Finding the biaxial strain in the (110) plane that gives Sr2ZnMoO6 (Fm-3m) the wanted density

At what biaxial strain in the (110) plane does the density of Sr2ZnMoO6 (Fm-3m) come to 5.67 g/cm³, within 0.01 g/cm³? This is settled by calculations with VASP using PBEsol. Because runs can be performed only at 0, +0.75, +1.5 and +2.25 %, the discussion that follows is confined to these settings.

A calculation at 0 % provides the starting value of 5.80 g/cm³. The result so far was too high, and since stretching a crystal usually lowers its density, the next run used +0.75 %, which gave 5.75 g/cm³. A linear estimate based on the two latest runs gives roughly +1.95 %, and the calculation at the closest available setting, +2.25 %, returns 5.65 g/cm³. With the target enclosed by the values at +0.75 % and +2.25 %, a run at the intermediate setting +1.5 % follows, giving 5.70 g/cm³. No available setting satisfies the target of 5.67 g/cm³. The results for the adjacent settings +1.5 % and +2.25 % lie on either side of it without coming within the tolerance, and the nearer of them, +2.25 %, gives 5.65 g/cm³. Interpolating linearly between the two suggests that the target would be reached at about +1.95 %.